### Dependence of the strain normal to the plane of LaPb3 (Cu3Au type) on biaxial strain in the (001) plane

The question is which biaxial strain in the (001) plane brings the strain normal to the plane of LaPb3 (Cu3Au type) to −2.1 %, within 0.4 %. It is answered by PET-OMAD-S calculations carried out with UPET 0.3.1. Runs are available at -2, -1, +1 and +2 % and at no intermediate or further settings.

The first run, at −1 %, gives 1.8 %. Because a crystal that is stretched in a plane usually gets thinner across it, a value that is too high indicates which side to search. The next setting was +2 %, and the result was −3.7 %. Drawing a straight line through the last two points puts the target near +1.1 %. The run at +1 %, the nearest available setting, gives −1.8 %. This is sufficiently close to the target of −2.1 %, so the search ends after three runs.